**Strain along [001] under uniaxial stress as a control on the Fermi velocity of Cu2IN (C2)**

At which strain along [001] under uniaxial stress does the Fermi velocity of Cu2IN (C2) come to 3.343 ×10⁵ m/s, within 0.020 ×10⁵ m/s? Calculations with r2SCAN in GPAW are used to answer this. Before these calculations, all structures were relaxed with PBEsol. Only the settings -3, -2, -1 and 0 % were available for the runs.

The first run, at 0 %, gives 3.392 ×10⁵ m/s. Starting at the edge of the range produced a result that was too high. The search therefore continues on the one remaining side with -1 %, for which the calculation gives 3.377 ×10⁵ m/s. Linear estimation from the last two runs gives about -3.3 %. At -3 %, the closest setting available, the result is 3.175 ×10⁵ m/s. Next comes -2 %, lying between -3 % and -1 %, whose results enclose the target. It gives 3.298 ×10⁵ m/s. Since the target of 3.343 ×10⁵ m/s falls between the results for -2 % and -1 %, and no setting lies between these two, no run can meet the tolerance. Setting -1 % gives the closest value, 3.377 ×10⁵ m/s. Interpolating linearly, the target would be reached at about -1.4 %.